## Finding the biaxial strain in the (0001) plane that gives LuInPd (P-62m) a chosen volume per atom

This search uses r2SCAN in the unnamed plane-wave code to find the biaxial strain in the (0001) plane at which LuInPd (P-62m) reaches a volume per atom of 20.957 Å³ within 0.030 Å³. Runs were not possible at arbitrary settings. We could use -2, -1, 0, +1 and +2 % and no others.

To start, we try -2 %, which gives 20.488 Å³. The result so far is too low. Since stretching a crystal usually gives it more volume, the next setting should lie on the side that corrects this, so we ran 0 %, which gave 20.781 Å³. A linear estimate from the last two runs puts the target at roughly +1.2 %. The nearest setting available is +1 %, and the run there yields 20.953 Å³. That is close enough to the target of 20.957 Å³, and no further runs were needed. In total the search took three runs.

All runs mentioned so far appear below, listed in the order they were made.

| strain (%) | volume per atom (Å³) |
|---|---|
| -2 | 20.488 |
| 0 | 20.781 |
| 1 | 20.953 |